The goal is the strain along [0001] under uniaxial stress at which LiPtF6 (R-3) has a transverse strain of -0.287 %, to within 0.030 %. Runs use MACE-MPA-0 in MACE. Only the settings -1, -0.5, +0.5 and +1 % are available for runs.

Starting at -0.5 %, the result is 0.170 %. So far the result is too high. It is known that a crystal that is stretched in one direction usually shrinks across it, so +0.5 % is the next setting to try. It gives -0.132 %. The last two runs, joined by a straight line, point to about +1.01 %. The closest setting we can use is +1 %, giving -0.277 %. This meets the target of -0.287 % within tolerance, and the search ends after three runs in total.